# Screening of crystals that contain selenium for a specified transverse speed of sound

Which of 11 crystals that contain selenium comes to a transverse speed of sound of 1.613 km/s, within 0.050 km/s, was determined through successive PBE calculations in the unnamed plane-wave code, one candidate per run.

Values of the volume per atom from earlier calculations are available for all candidates and are given in the table.

```
candidate    structure  volume per atom (Å³)
Mg2TeSe          P-6m2                 23.84
Pb6Te2SeS3        C2/m                 30.21
ZnAlGaSe4          I-4                 24.96
Pb4TeSe3           R3m                 31.97
MgPb4Te2Se3        R3m                 30.23
Sc4Se2SO3           C2                 16.97
BaSnSeO2        P4/mmm                 20.00
Sn4Se7S            R3m                 27.71
Mg6Te2SeS3        P31m                 27.15
Sn2SeS3           R-3m                 25.38
Zn2TeSe            R3m                 26.50
```

Among crystals that contain selenium, a larger volume per atom has in earlier results mostly gone with a lower transverse speed of sound, which served as a guide in choosing the next candidate.

A calculation for Mg2TeSe, the first candidate, yields 2.291 km/s. This is too high, so a crystal with a larger volume per atom is taken next: MgPb4Te2Se3, with a volume per atom of 30.23 Å³. It gives 1.742 km/s. A straight line through the last two results puts the target at a volume per atom of about 31.73 Å³. Of the remaining candidates, Pb4TeSe3 comes closest with 31.97 Å³, and it gives 1.315 km/s. The search ended without a match. Taken together, the results and the rule that guided the search place the sought crystal at a volume per atom between 30.23 Å³ and 31.97 Å³, yet none of the remaining candidates falls within that interval. The closest value obtained was that of MgPb4Te2Se3, at 1.742 km/s.